This section determines, by PBEsol calculations in VASP, the strain along [010] under uniaxial stress that brings the density of Mg2GeSe2O2 (Cm) to 3.74 g/cm³ with a tolerance of 0.01 g/cm³. It should be borne in mind that the workflow permits runs at -4.5, -3, -1.5 and 0 % alone.

Starting at 0 % yields 3.70 g/cm³.

It is known that stretching a crystal usually lowers its density. With the present value too low, the search therefore moves to -1.5 %, which returns 3.74 g/cm³. With this the target of 3.74 g/cm³ is met to within tolerance, and no further runs are needed.